Using r2SCAN+rVV10 in VASP 6.6.1, we looked for the biaxial strain in the (0001) plane at which the mean nearest-neighbour distance of Si3SnPbC3 (P3m1) equals 2.051 Å to within 0.002 Å. Because runs can only be done at -1.6, -0.8, 0, +0.8 and +1.6 %, the question has to be settled at one of these settings.

A first run at +0.8 % comes out at 2.059 Å. Our current value is too high. Physics points the way here: stretching a crystal usually moves its atoms apart. Following that, we moved to 0 % and obtained 2.052 Å. This lies within the tolerance of the target, so the search ends here, after two runs.